# Finding the biaxial strain in the (100) plane at which FeNi (P4/mmm) reaches a given maximum atomic spin moment

Consider FeNi (P4/mmm). Calculations with PBE in GPAW are used to find the biaxial strain in the (100) plane at which its maximum atomic spin moment equals 2.60 μB, to within 0.01 μB. We start from structures that had already been relaxed with PBEsol. We are restricted to the settings -1.5, 0, +1.5 and +3 %, and no other runs can be performed.

The first run, at 0 %, gives 2.54 μB. That lies too low, but with only one result we cannot yet tell which way to move. A second run at +3 % gives 2.61 μB. That settles it: +3 % gives 2.61 μB, which meets the target of 2.60 μB after two runs. Interpolation between the calculated points puts the setting for exactly 2.60 μB at roughly +2.57 %.